**Screening point defects in crystals that contain germanium for a specified maximum gap near the Fermi level**

To find which of 15 point defects in crystals that contain germanium reaches a maximum gap near the Fermi level of 0.90 eV within 0.10 eV, the maximum gap near the Fermi level is calculated for one candidate after another with HSE06 in the unnamed code.

Candidates and their distance to the site's neighbours, from prior calculations:

<table>
<tr><th>candidate</th><th>crystal structure</th><th>defect</th><th>mean distance to neighbours (Å)</th></tr>
<tr><td>CdGeAs2</td><td>I-42d</td><td>In-doped, cell of 40 atoms</td><td>2.668</td></tr>
<tr><td>Ge3N4</td><td>P6_3/m</td><td>Te-doped, cell of 28 atoms</td><td>2.082</td></tr>
<tr><td>GeSn4Te5</td><td>I4</td><td>Pb-doped, cell of 40 atoms</td><td>3.185</td></tr>
<tr><td>Ag2GeTeS2</td><td>Imm2</td><td>25% Cd</td><td>2.648</td></tr>
<tr><td>GeSe2</td><td>I-42d</td><td>In-doped, cell of 48 atoms</td><td>2.585</td></tr>
<tr><td>GeO2</td><td>P4_12_12</td><td>Br-doped, cell of 24 atoms</td><td>2.703</td></tr>
<tr><td>Mg2Ge</td><td>antifluorite</td><td>Ca-doped, cell of 24 atoms</td><td>2.851</td></tr>
<tr><td>Sc2Ge2O7</td><td>C2/m</td><td>Bi-doped, cell of 33 atoms</td><td>2.064</td></tr>
<tr><td>CaTiGeO5</td><td>C2/c</td><td>Cl-doped, cell of 32 atoms</td><td>2.176</td></tr>
<tr><td>ZnGeN2</td><td>Pna2_1</td><td>Si-doped, cell of 32 atoms</td><td>2.266</td></tr>
<tr><td>Ag2HgGeTe3S</td><td>Cm</td><td>As-doped, cell of 32 atoms</td><td>2.512</td></tr>
<tr><td>Mg2GeO4</td><td>spinel</td><td>S-doped, cell of 56 atoms</td><td>2.097</td></tr>
<tr><td>GeTe</td><td>R3m</td><td>Cd-doped, cell of 32 atoms</td><td>3.079</td></tr>
<tr><td>CdGeP2</td><td>I-42d</td><td>V-doped, cell of 32 atoms</td><td>2.309</td></tr>
<tr><td>In2Ge2O7</td><td>C2/m</td><td>Bi-doped, cell of 33 atoms</td><td>2.065</td></tr>
</table>

In earlier results for point defects in crystals that contain germanium, the maximum gap near the Fermi level is mostly smaller when the distance to the site's neighbours is larger. This is used to choose the next candidate. The search starts with Si-doped ZnGeN2, which gives 1.29 eV. This is too high, so the next candidate has a larger distance to the site's neighbours: V-doped CdGeP2, with 2.309 Å. It gives 0.96 eV. This is the crystal sought, and the search ends.